The aim is to find the biaxial strain in the (001) plane at which NiPtGe2 (Pmc2_1) has a volume per atom of 15.631 Å³, within 0.020 Å³. The volume per atom is calculated with PBE in VASP. Only the settings 0, +1.2, +2.4 and +3.6 % are accessible to the calculations.

The first run, at 0 %, gives 15.292 Å³.

So far the result is too low. It is known that stretching a crystal usually gives it more volume. The next setting is therefore +1.2 %, and it yields 15.480 Å³.

By a linear estimate through the last two points, the target lies at about +2.2 %. The next run uses +2.4 % and yields 15.639 Å³.

This meets the target of 15.631 Å³ within the tolerance, and the search is complete after three runs.